The biaxial strain in the (001) plane is sought at which AlGaIn2N4 (Cm) has a density of 5.84 g/cm³ within 0.01 g/cm³. Each run is a PET-OMat-S calculation in UPET. The choice of setting is restricted to 0, +0.8, +1.6 and +2.4 %.

The search begins at 0 %, giving 5.89 g/cm³. With the value too high and given that stretching a crystal usually lowers its density, the next run uses +1.6 %. It gives 5.78 g/cm³. A straight line through the last two runs reaches the target at about +0.73 %. The nearest available setting, +0.8 %, gives 5.83 g/cm³. The target 5.84 g/cm³ is met within the tolerance, which ends the search after three runs.